The search is for a crystal among 10 sheets that contain sulfur whose electron affinity is 5.315 eV, within 0.070 eV. Candidates are calculated one at a time with rev-vdW-DF2 in VASP. Relaxation of the crystal structures had been done with PBE+D3(BJ) before the present calculations. The band gap of every candidate is known from previous calculations and is collected in the following table.

```
candidate                   form  band gap (eV)
MoS2                single layer            1.8
Mo2SeS3             single layer            1.7
WTeS                    2 layers            0.9
MoSeS                   4 layers            0.7
Hf3TiS8                 2 layers            0.5
GaS                     3 layers            1.9
ZrSnS4              single layer            0.2
ZrS2       turned 180°, S over S            0.9
Sb2S3                   2 layers            0.5
ReSeS                   2 layers            1.3
```

For sheets that contain sulfur, previous results indicate that the electron affinity is mostly smaller where the band gap is larger. The search uses this to select candidates. The search starts with ReSeS, which gives 4.170 eV. The value falls short of the target, so the search moves to a smaller band gap, taking Sb2S3 (0.5 eV). Its result is 5.297 eV. With this result the search is complete after two runs, and this crystal is the one sought.